Suppose we need the basal-plane Drude plasma energy of TiSe2 (CdI2 type) to be 3.10 eV, within 0.01 eV. We find the pressure that achieves this by calculating with PBE+D3(BJ) in VASP at one setting after another. Runs were not possible at arbitrary settings. We could use 0, 0.5, 1, 1.5 and 2 GPa and no others.

A first run at 2 GPa returns 3.39 eV. We started at the edge of the range of settings. That result was too high, which left only the settings on one side as candidates. Of these, 1.5 GPa came next, with a result of 3.33 eV. The last two runs define a straight line, and it meets the target at about -0.42 GPa. Since 0 GPa is the nearest setting we can use, we run there and find 3.10 eV. That is close enough to the target of 3.10 eV, and no further runs were needed. In total the search took three runs.